## Selecting a crystal from films with (100) faces that contain fluorine by its surface energy

The task is to identify, among 13 films with (100) faces that contain fluorine, a crystal whose surface energy equals 0.77 J/m² within 0.02 J/m². Calculations are performed with PBEsol in Quantum ESPRESSO 7.5 for one candidate at a time. The following table lists the mean nearest-neighbour distance of each candidate, as known from earlier calculations.

\begin{tabular}{lrrr}
\hline
candidate & crystal structure & film & mean nearest-neighbour distance (Å) \\
\hline
Mg3Br4F2(100) & I4/mmm & 11.6 Å & 2.2537 \\
InCuF4(100) & C2/m & 6.9 Å & 2.0101 \\
BaLiTeF(100) & P4/nmm & 6.7 Å & 2.5902 \\
PdF4(100) & I4\_1md & 9.9 Å & 1.8968 \\
YOF(100) & P4/nmm & 5.7 Å & 2.2252 \\
LaTeF(100) & P4/nmm & 4.3 Å & 2.6969 \\
MgFeF4(100) & Cmmm & 10.0 Å & 1.9769 \\
Ba2Mn2Se2OF2(100) & I4/mmm & 4.2 Å & 2.4047 \\
AlFeF5(100) & Immm & 5.4 Å & 1.8098 \\
CaCdF4(100) & C2/m & 6.2 Å & 2.3164 \\
Cd2HgF6(100) & Immm & 7.7 Å & 2.2951 \\
Cs2IF(100) & P4/mbm & 8.7 Å & 3.0252 \\
Cs4PF(100) & Pmn2\_1 & 8.5 Å & 2.9232 \\
\hline
\end{tabular}

The choice of candidate follows a trend seen in earlier results for films with (100) faces that contain fluorine: where the mean nearest-neighbour distance is larger, the surface energy is mostly lower.

The calculation for LaTeF(100), the first candidate, yields 0.44 J/m². Since the result lies below the target, we turn to a crystal with a smaller mean nearest-neighbour distance, namely Mg3Br4F2(100) at 2.2537 Å. It gives 0.17 J/m². The calculation for Mg3Br4F2(100) does not follow the rule of thumb and leaves the value further from the target. The mean nearest-neighbour distance is therefore not the sole factor, and the search continues. To raise the value toward the target, a crystal with a smaller mean nearest-neighbour distance is chosen next: AlFeF5(100), at 1.8098 Å, which gives 0.76 J/m². That agrees with the target of 0.77 J/m² closely enough, so this is the crystal in question, and the search stops.